The aim is to find the strain along [100] under uniaxial stress at which WMo2Si6 (C222) has a volume per atom of 13.095 Å³ (tolerance 0.020 Å³). Calculations were run with PBEsol in the unnamed plane-wave code. The available settings are limited to -2, -1, 0, +1 and +2 %.

Starting at 0 %, the value obtained is 13.251 Å³. The current value is too high, and stretching a crystal usually gives it more volume. The search therefore continued with -2 %, which produced 13.090 Å³. As this is close enough to the target of 13.095 Å³, no further runs were needed. For exactly 13.095 Å³, interpolation between runs gives a setting of about -1.94 %.